This section describes a search among 8 crystals of space group P2_13 for a band gap of 0.5 eV, within a tolerance of 0.1 eV. Each candidate was calculated in turn with PBE as implemented in SIESTA 5.4.2.

Earlier calculations give the volume per atom of every candidate. These values are collected in the table below.

| candidate | volume per atom (Å³) |
|---|---|
| OsSi | 13.8 |
| AlPt | 15.0 |
| Hg3PClO4 | 15.9 |
| IrSi | 13.6 |
| HfSO | 15.5 |
| Hg3PBrO4 | 16.3 |
| AlPd | 14.8 |
| Hg3PIO4 | 17.0 |

Earlier results for crystals of space group P2_13 show that those with a larger volume per atom mostly have a larger band gap. We use this to guide the choice of candidates.

Starting with Hg3PClO4, we obtain a band gap of 2.8 eV.

Since the result is too high, we moved to a smaller volume per atom and calculated OsSi (13.8 Å³), obtaining 0.5 eV.

This crystal therefore meets the requirement, and no further candidates need to be calculated.